Here 11 crystals of space group R3m are checked one at a time for an isotopically pure lattice thermal conductivity at 300 K of 10.9 W/(m K), to within 0.6 W/(m K), using PBEsol in the unnamed plane-wave code. Here is the transverse speed of sound of each candidate, from earlier calculations.

```
candidate	transverse speed of sound (km/s)
Ge11Sn3	2.6
AlGa3InSb5	2.2
AlIn4As2P3	2.6
Ga3In2P5	3.1
Ga5Sb3P2	2.7
Al3In2As2P3	3.0
Zn5Cd2S7	2.5
Zn5Cd2Te6S	1.9
Cd5Te4Se	1.6
Ga4In3As7	2.5
Ga5Sb4As	2.4
```

In earlier results for crystals of space group R3m, the isotopically pure lattice thermal conductivity at 300 K was mostly higher where the transverse speed of sound was higher. This helps decide which candidate to try.

1. The search opens with Ga3In2P5, whose isotopically pure lattice thermal conductivity at 300 K is 28.6 W/(m K).
2. Since the result is too high, we turn to Zn5Cd2Te6S, which has a lower transverse speed of sound (1.9 km/s). It gives 1.8 W/(m K).
3. By a linear estimate, the target needs a transverse speed of sound of about 2.3 km/s. Among the remaining crystals, AlGa3InSb5 is closest at 2.2 km/s. Its result is 12.0 W/(m K).

The search stops here without a match. Going by the results so far and the rule behind the search, the crystal we want should have a transverse speed of sound between 1.9 km/s and 2.2 km/s, but none of the untried candidates falls in that range. The closest result was for AlGa3InSb5, at 12.0 W/(m K).